The task was to set the biaxial strain in the (001) plane so that Mg4MnO5 (I4/mmm) had a density of 3.986 g/cm³, within 0.010 g/cm³. Calculations with rigid-ion Morse in LAMMPS answered it. We could run the calculations at -2, -1, 0, +1 and +2 % and at no other settings.

We started at 0 %. The result was 3.929 g/cm³. The current value was too low. The next step followed from the fact that stretching a crystal usually lowers its density. We chose -2 %. It gave 4.031 g/cm³.

The linear estimate from the last two runs was about -1.1 %. The nearest setting we could use was -1 %. There the value was 3.981 g/cm³. The result was close enough to the target of 3.986 g/cm³. The search ended after three runs.

All runs described above are collected here, in the order in which they were done.

| strain (%) | density (g/cm³) |
|---|---|
| 0 | 3.929 |
| -2 | 4.031 |
| -1 | 3.981 |